### Finding the pressure that gives ScHf5 (P-62m) the right volume per atom

The question is which pressure gives ScHf5 (P-62m) a volume per atom of 22.357 Å³, within a tolerance of 0.040 Å³. Each step is a calculation with PBE, carried out in CP2K. Runs are available at 0, 1, 2, 3 and 4 GPa and at no other settings.

Starting at 0 GPa, the calculation returns 22.841 Å³. So far the result is too high. Physics offers a guide here: pressure lowers the volume per atom. Following that hint, the next run uses 2 GPa and yields 22.372 Å³. This is within the tolerance of the target value, so no further runs are needed.